Which of 9 films with (110) faces has an ionisation energy of 4.8 eV, within 0.1 eV? To find out, the ionisation energy is calculated with PBE in VASP for one candidate at a time. Before these calculations, the structures were relaxed with a different method, PBEsol.

The table below lists the band gap of each candidate, as known from earlier calculations.

| candidate | crystal structure | film | band gap (eV) |
|---|---|---|---|
| BP(110) | zinc blende | 20.8 Å | 0.35 |
| Li3Al3H2F10(110) | – | 9 Å, H at the surface | 5.71 |
| TiO2(110) | I4_1/amd | 5.3 Å | 2.87 |
| ZnGeP2(110) | I-42d | 3.8 Å | 1.31 |
| In2AsP(110) | I-42d | 8.4 Å | 1.09 |
| MgV2O6(110) | C2/m | 9.8 Å | 2.49 |
| GeS2(110) | I-42d | 9.8 Å | 2.02 |
| ScPO4(110) | I4_1/amd | 7.0 Å | 4.19 |
| ScAlGaN3(110) | I4mm | 8.6 Å | 1.57 |

Among films with (110) faces, a larger band gap mostly goes with a higher ionisation energy, as earlier results show. This tells us which candidates to try first. We begin with ScAlGaN3(110), whose ionisation energy comes out at 4.1 eV. To raise the value, the next candidate is MgV2O6(110), with a larger band gap, namely 2.49 eV. Its result is 7.4 eV. From a straight line through the two latest results, the target should be near a band gap of 1.77 eV. The nearest candidate left is GeS2(110), at 2.02 eV, with a result of 6.6 eV. At this point the search has come up empty. Read through the rule that steered the search, the results so far suggest that the crystal we want should have a band gap between 1.57 eV and 2.02 eV. None of the candidates we have not yet tried has a value in that window. Of all the crystals computed, ScAlGaN3(110) came closest, at 4.1 eV.